We have 14 aluminium vacancies and want the one whose defect formation energy is 9.90 eV, give or take 0.50 eV. Each candidate is calculated separately with PBEsol in VASP 6.6.1.

The outward shift of the neighbours of every candidate is available from previous calculations, listed below.

```
candidate  crystal structure                                                                  defect  mean outward shift of neighbours (Å)
Al4BSbAs4               Imm2                              Al vacancy (site 2 of 4), cell of 29 atoms                                  -0.4
Al3Cu2Ag                P2/m              Al vacancy (next to 4 Ag, 6 Al and 2 Cu), cell of 35 atoms                                   0.0
AlGa2As2P              I-4m2                                            Al vacancy, cell of 29 atoms                                  -0.3
GaAlP2                 P-4m2                                            Al vacancy, cell of 31 atoms                                  -0.1
Ti3Al8Mo                Imm2                              Al vacancy (site 6 of 8), cell of 23 atoms                                   0.0
ScAl3N4                Pm-3m                                            Al vacancy, cell of 31 atoms                                   0.2
SrAl4O7                 C2/c                              Al vacancy (site 2 of 2), cell of 23 atoms                                   0.2
Al4InSb5                 R3m                              Al vacancy (site 3 of 4), cell of 29 atoms                                  -0.3
ScAlIn2O6                 R3                                            Al vacancy, cell of 39 atoms                                   0.2
AlGa3PN3                P3m1                                            Al vacancy, cell of 31 atoms                                   0.2
MgAl2C2                P-3m1                                            Al vacancy, cell of 29 atoms                                   0.1
MnAlFe2                 Immm  Al vacancy, +0.75% biaxial strain in the (100) plane, cell of 31 atoms                                  -0.1
InAlN2                 I-42d                                            Al vacancy, cell of 31 atoms                                   0.3
Al4Sb3As                  Cm                              Al vacancy (site 4 of 4), cell of 31 atoms                                  -0.4
```

Earlier results for aluminium vacancies show that those with a larger outward shift of the neighbours mostly have a higher defect formation energy. That is a useful guide when choosing the next candidate.

1. I started with the Al vacancy in MgAl2C2, which gives 4.86 eV.
2. That is too low, so the next candidate should have a larger outward shift of the neighbours: the Al vacancy in InAlN2, with 0.3 Å. It gives 9.64 eV.

So this crystal is the one, found after two runs.